Adjustment of biaxial strain in the (0001) plane to reach the required band gap of MoTeSe (P-6m2)

Target: a band gap of 0.724 eV for MoTeSe (P-6m2), tolerance 0.004 eV. Variable: biaxial strain in the (0001) plane. Calculations: HSE06 in VASP. Before these calculations, all structures had been relaxed with rev-vdW-DF2. The accessible settings are limited to 0, +0.75, +1.5 and +2.25 %.

At +2.25 %, the first result is 0.651 eV.

Result of the first run, made at an extreme setting: too low. This leaves settings on one side only. +1.5 % is run next and gives 0.721 eV. The result meets the target of 0.724 eV within tolerance. The search ends after two runs.